### A chosen band gap sought among crystals that contain cadmium

It was to be found which of 10 crystals that contain cadmium reaches a band gap of 1.416 eV, within 0.100 eV. For this, the candidates were calculated one at a time with LDA, using CP2K 2026.2.

From earlier calculations, the following values of formation energy are available for the candidates:

```
candidate	structure	formation energy (eV/atom)
GaCdCu	Pmmm	0.0226
CdGeTe2	I4/mcm	0.0498
CdZnS2	P3m1	-0.7683
CdTiO3	R-3	-2.5494
ZrCd2	cubic Laves	-0.0549
LaCd4	I4/mmm	-0.2729
Y3GaCdS7	P6_3	-1.7079
Mg2ZnCd3Se2S4	P3m1	-0.8793
MgAlGa3CdO8	R3m	-2.3321
Cd4Te3Se	Amm2	-0.3958
```

Among crystals that contain cadmium, earlier results indicate that the band gap is mostly smaller where the formation energy is higher. This served as a guide in the search. First, CdZnS2 was calculated, with a result of 1.198 eV. To bring the result up, Mg2ZnCd3Se2S4 was taken next, as its formation energy of -0.8793 eV/atom is lower. It gave 1.347 eV. This crystal is therefore the one that was looked for, and the search was ended there.